Task: find which of 14 crystals of space group R-3c has a density of 2.4 g/cm³, within 0.3 g/cm³. The density is calculated for one candidate at a time, with SevenNet-0 in SevenNet 0.13.0. Known mean atomic mass for all candidates:

| candidate | mean atomic mass (u) |
|---|---|
| MgCO3 | 16.86 |
| YGaO3 | 41.33 |
| KBiO3 | 59.21 |
| GaF3 | 31.68 |
| Tl2O3 | 91.35 |
| Ba4ZrO6 | 66.96 |
| Y2O3 | 45.16 |
| Bi2O3 | 93.19 |
| CaCO3 | 20.02 |
| SrNbO3 | 45.70 |
| NiAu2Sn3 | 134.79 |
| TiHgO3 | 59.29 |
| LaYO3 | 55.16 |
| NiBiO3 | 63.13 |

For crystals of space group R-3c, earlier results show a trend: those with a higher mean atomic mass mostly have a higher density. The search uses this.

First candidate: Ba4ZrO6. Its density is 5.8 g/cm³. Too high. Next is a crystal with a lower mean atomic mass: CaCO3, at 20.02 u. It gives 2.6 g/cm³. The target was 2.4 g/cm³. This crystal meets it, so the search stops.